A target maximum zone-centre phonon frequency without LO shift among crystals of space group P4mm

The question was which of 12 crystals of space group P4mm reaches a maximum zone-centre phonon frequency without LO shift of 191 cm⁻¹ within 20 cm⁻¹, and we answered it by calculating one candidate at a time with LDA in VASP. The table below lists the mean nearest-neighbour distance of each candidate, as known from earlier calculations.

```
candidate	mean nearest-neighbour distance (Å)
Na2Au2TeSe	2.865
TiFeCoRe	2.448
MgGeO3	1.846
CaTiO3	1.965
CsKHI	2.921
ZrTiPb2O6	2.057
Sr2ZrTiO6	2.084
ZrTiSn2O6	2.017
HfTiPb2O6	2.032
TiSnPb2O6	2.036
SrTiO3	2.075
NiPdSi2	2.343
```

For crystals of space group P4mm, earlier results show a lower maximum zone-centre phonon frequency without LO shift mostly where the mean nearest-neighbour distance is larger, so this trend guides the search. Starting with TiSnPb2O6, we obtain 747 cm⁻¹. Since the result is too high, we chose Na2Au2TeSe, whose mean nearest-neighbour distance is larger at 2.865 Å, and obtained 181 cm⁻¹. That is close enough to the target, 191 cm⁻¹, and the search ends with this crystal after two runs.